Among 9 films with (001) faces that contain molybdenum, we search for one with a density of states near the Fermi level of 0.630 states/eV per atom within 0.020 states/eV per atom, calculating each candidate separately with PBEsol in Quantum ESPRESSO. The mean nearest-neighbour distance of each candidate is known from earlier calculations and is listed in the table below.

| candidate | crystal structure | film | mean nearest-neighbour distance (Å) |
|---|---|---|---|
| Pd2Pt4Mo3(001) | – | 12 Å, Pd at the surface | 2.6963 |
| MnCoMoB4(001) | – | 12 Å, Mn at the surface | 1.9365 |
| WMo2(001) | Fmmm | 13.3 Å | 2.6673 |
| CrMoSi2(001) | P2_1 | 14.1 Å | 2.3917 |
| W2Mo3(001) | – | 8 Å, W at the surface | 2.6409 |
| Mo(001) | bcc | 11.0 Å | 2.6526 |
| AlMoB(001) | Cmcm | 6.2 Å | 2.1504 |
| MoP4(001) | C2/c | 10.8 Å | 2.2212 |
| Ta3Mo2B5(001) | – | 8 Å, Mo at the surface | 2.0452 |

Earlier results for films with (001) faces that contain molybdenum show that those with a larger mean nearest-neighbour distance mostly have a higher density of states near the Fermi level. This was used to guide the choice of the next candidate. Starting with W2Mo3(001), the calculated density of states near the Fermi level is 1.305 states/eV per atom. The value lies above the target. The next candidate, MnCoMoB4(001), has a smaller mean nearest-neighbour distance of 1.9365 Å and gives 0.426 states/eV per atom. From a straight line through the last two results, the target should lie at a mean nearest-neighbour distance of about 2.1000 Å. AlMoB(001), at 2.1504 Å, is the nearest of those left and gives 0.670 states/eV per atom. A straight line through the last two results puts the target at a mean nearest-neighbour distance of about 2.1153 Å. Of the remaining candidates, Ta3Mo2B5(001) comes nearest (2.0452 Å), and it gives 0.540 states/eV per atom. From the results so far and the rule that guided the search, the wanted crystal should have a mean nearest-neighbour distance between 2.0452 Å and 2.1504 Å. None of the untried candidates lies in this range. The closest result was that of AlMoB(001), with 0.670 states/eV per atom.